# The maximum zone-centre phonon frequency without LO shift of SrPtTeO6 (P312) as the biaxial strain in the (0001) plane is varied

Our question concerns SrPtTeO6 (P312): what biaxial strain in the (0001) plane brings its maximum zone-centre phonon frequency without LO shift to 679.32 cm⁻¹, give or take 1.00 cm⁻¹? To find out, we run PBEsol calculations in VASP. Only -4.5, -3, -1.5 and 0 % are available as settings for the runs, and any answer must be chosen from among them.

At 0 %, where we start, the calculation gives 659.40 cm⁻¹. Run one took an extreme setting and fell short. Settings on one side are all that is left. Trying -3 % gives 672.51 cm⁻¹. A straight line through the last two runs reaches the target at about -4.6 %. The nearest available setting is -4.5 %, and it gives 679.06 cm⁻¹. The result is within the accepted tolerance, so we can stop.